**Finding a suitable density of states near the Fermi level among crystals of space group P-3m1 that contain iridium**

We ask which of 8 crystals of space group P-3m1 that contain iridium has a density of states near the Fermi level of 0.678 states/eV per atom, within 0.020 states/eV per atom. The density of states near the Fermi level is calculated with r2SCAN in GPAW, one candidate at a time. The known mean atomic mass of each candidate is shown below.

```json
[
  {"candidate": "K2IrF6", "mean atomic mass (u)": 42.71},
  {"candidate": "Ir2RuSi6", "mean atomic mass (u)": 72.67},
  {"candidate": "Cu2Ir", "mean atomic mass (u)": 106.44},
  {"candidate": "Co2IrSi6", "mean atomic mass (u)": 53.18},
  {"candidate": "IrRu3", "mean atomic mass (u)": 123.86},
  {"candidate": "IrRu", "mean atomic mass (u)": 146.64},
  {"candidate": "IrMo", "mean atomic mass (u)": 144.09},
  {"candidate": "PdIr5", "mean atomic mass (u)": 177.92}
]
```

Within crystals of space group P-3m1 that contain iridium, earlier results link a higher mean atomic mass to a higher density of states near the Fermi level in most cases, which offers a guide for the search.

A first calculation on Co2IrSi6 yields 0.293 states/eV per atom.

Being below the target, this result leads us to IrRu3, which has a higher mean atomic mass of 123.86 u. The calculation returns 0.807 states/eV per atom.

From a linear estimate based on the last two results, the target should lie at a mean atomic mass near 106.12 u. The nearest remaining candidate, Cu2Ir at 106.44 u, gives 0.667 states/eV per atom.

The search thus ends with this crystal, which matches the target of 0.678 states/eV per atom within the tolerance. In total it took three runs.